SiC (zinc blende): finding the strain along [110] under uniaxial stress that gives the wanted mean nearest-neighbour distance

Here we look for a strain along [110] under uniaxial stress that brings the mean nearest-neighbour distance of SiC (zinc blende) to 1.8684 Å. The tolerance is 0.0010 Å. The runs use PET-MAD-S 1.6 in UPET 0.3.1. The calculations can be done at -2.4, -1.2, 0, +1.2 and +2.4 %. No other settings are available.

At 0 %, the first run gives 1.8870 Å.

With the value too high, we look to what we know: stretching a crystal usually moves its atoms apart. This points to -2.4 %, which gives 1.8689 Å.

That falls within the tolerance. We are done after two runs.